This search concerned the biaxial strain in the (001) plane needed for CoNiMoSi6 (I4mm) to reach a density of 5.12 g/cm³, within 0.01 g/cm³. The density was calculated with PET-OMAD-S, using UPET 0.3.1. Runs could be performed only at -1.5, 0, +1.5 and +3 %.

The search began at 0 %, which gave 5.19 g/cm³. At this stage the result was too high. It is known that stretching a crystal usually lowers its density, so the search moved to +3 %. There the value was 5.05 g/cm³.

A linear estimate from the last two runs put the target at about +1.5 %, so the next run was made at the nearest available setting, +1.5 %. It gave 5.12 g/cm³. That value was close enough to 5.12 g/cm³, and no further runs were made. In total the search took three runs.

The runs were recorded as follows, listed in the order of execution.

| strain (%) | density (g/cm³) |
|---|---|
| 0 | 5.19 |
| 3 | 5.05 |
| 1.5 | 5.12 |